For Zr2Hf5C7 (C2/m), we look for the biaxial strain in the (100) plane at which the density comes to 11.31 g/cm³, within 0.03 g/cm³. Each run is a calculation with PBEsol in VASP. Calculations are available only at the following settings: -3, -2, -1 and 0 %.

Our starting point is 0 %, which gives 11.12 g/cm³.

The value so far is too low. Since stretching a crystal usually lowers its density, the next setting should lie on the side this indicates, so we try -1 %. It gives 11.29 g/cm³.

This is within the tolerance of the target, so the search ends here.